Matching a set maximum zone-centre phonon frequency without LO shift among crystals that contain ruthenium

Target: a maximum zone-centre phonon frequency without LO shift of 740 cm⁻¹, within 20 cm⁻¹, among 12 crystals that contain ruthenium. Candidates are run one by one with MACE-MPA-0 in MACE. Candidates and their mean nearest-neighbour distance, known from earlier calculations:

| candidate | mean nearest-neighbour distance (Å) |
|---|---|
| NbRu (CsCl type) | 2.7573 |
| Sr3Ru2SnO9 (P4/mmm) | 2.1671 |
| Ru2MoSi6 (I4/mmm) | 2.5011 |
| Al6CuRu2 (C2/m) | 2.5845 |
| Co3Ru2Mo (P3m1) | 2.5397 |
| LuRu5 (P6/mmm) | 2.6662 |
| ZrRuPb2O6 (R3m) | 2.1418 |
| Ti4NbRu5 (P4/m) | 2.6605 |
| FeCoRuSi (F-43m) | 2.5097 |
| TaNbRu2 (Pmmm) | 2.7589 |
| Al2NiAgRu (I4mm) | 2.5195 |
| Pd2PtRuGe4 (Pm) | 2.4960 |

Among crystals that contain ruthenium, a larger mean nearest-neighbour distance has mostly gone with a lower maximum zone-centre phonon frequency without LO shift in earlier results, and the choice follows this.

1. Calculated first, FeCoRuSi has a maximum zone-centre phonon frequency without LO shift of 297 cm⁻¹.
2. The result falls short, so the search moves to a smaller mean nearest-neighbour distance: ZrRuPb2O6 (2.1418 Å) yields 738 cm⁻¹.

The match to 740 cm⁻¹ identifies this crystal as the one sought. Two runs were made in all.